# Setting the band gap of MgCdTe2 (P3m1) by adjusting the pressure

The task is to find the pressure that brings the band gap of MgCdTe2 (P3m1) to 1.425 eV within 0.020 eV. I use PBEsol in FLEUR MaX-R8.1 for each run. The settings available to me are 0, 2, 4 and 8 GPa, and nothing in between.

At 0 GPa I obtain 1.283 eV. Starting from the extreme setting gave a value that is too low, so I move inward to 2 GPa. The result is 1.430 eV. That is within tolerance: 2 GPa gives 1.430 eV. I made two runs to get here. I estimate by interpolation between the runs that exactly 1.425 eV corresponds to about 1.93 GPa.